## Finding the strain along [111] under uniaxial stress that gives MnFe (CsCl type) a target volume per atom

At what strain along [111] under uniaxial stress does MnFe (CsCl type) reach a volume per atom of 10.483 Å³, within 0.020 Å³? I worked it out with PBEsol calculations in VASP 6.6.1. Runs are only possible at -3, -1.5, 0, +1.5 and +3 %, so I'll stick to those.

First I tried 0 %. That gives 10.651 Å³. The current value is too high. I went to -3 % because stretching a crystal usually gives it more volume, and that run returned 10.480 Å³. That falls inside the tolerance, and the search took two runs in total.